At which share of Cl replaced by Br does the mean nearest-neighbour distance of AuCl (I4_1/amd) attain 2.3031 Å, within a tolerance of 0.0060 Å? This question is addressed by PBEsol calculations in the unnamed code. In the present work, only the settings 0, 25, 50, 75 and 100 % were accessible to calculation.

A first calculation is made at 75 %, giving 2.3645 Å. The value lies above the target. To establish the direction of change, a second run at 50 % is made, giving 2.3219 Å. The direction was right but the step too small. A run at 25 %, further along, gives 2.3058 Å. The value thus meets the target of 2.3031 Å within the stated tolerance, and the search ends here after three runs.

A summary of all runs, arranged in the order in which they were made, is provided below.

| share replaced (%) | mean nearest-neighbour distance (Å) |
|---|---|
| 75 | 2.3645 |
| 50 | 2.3219 |
| 25 | 2.3058 |